Screening crystals of space group Pnma for a target band gap

The aim is to find, among 11 crystals of space group Pnma, one with a band gap of 4.8 eV, to within 0.2 eV. The band gap is calculated with PBE in CP2K 2026.2, one candidate at a time. All structures were relaxed with PBEsol before these calculations. Known values of mean atomic mass for all candidates are as follows.

| candidate | mean atomic mass (u) |
|---|---|
| Co2Ge | 63.5 |
| PdSi | 67.3 |
| SrCaSi | 51.9 |
| PdGe | 89.5 |
| InF3 | 43.0 |
| CaH2 | 14.0 |
| ScAlO3 | 24.0 |
| ZrGeO3 | 42.4 |
| MoGe2 | 80.4 |
| VAlO3 | 25.2 |
| LaScO3 | 46.4 |

Among crystals of space group Pnma, a higher mean atomic mass has mostly gone with a smaller band gap in earlier results. The choice follows this.

First comes InF3. Its band gap is 3.2 eV. The last result is too low, so a crystal with a lower mean atomic mass comes next: ScAlO3, at 24.0 u. It gives 4.7 eV. This crystal is the one sought, and the search ends.